Step by step: reaching a chosen lattice parameter a in SnS2 (Fd-3m) by changing the share of Sn replaced by Hf

Using PET-MAD-S 1.6 in UPET, we calculate the lattice parameter a of SnS2 (Fd-3m) at several settings of the share of Sn replaced by Hf, looking for the one that gives 10.3567 Å within 0.0030 Å. Runs are available at 0, 25, 50, 75 and 100 % and at no other settings.

The first run, at 25 %, gives 10.4207 Å. The value is above the target, but a single run does not show the direction. A second run at 50 % gives 10.4016 Å. Since the last step helped but fell short, the next run is at 75 %, further along. It gives 10.3781 Å. Drawing a straight line through the last two results, we expect the target near 98 %. We run at 100 %, the closest setting we can use, and get 10.3556 Å. This is close enough: 100 % gives 10.3556 Å, so the target of 10.3567 Å is met after four runs.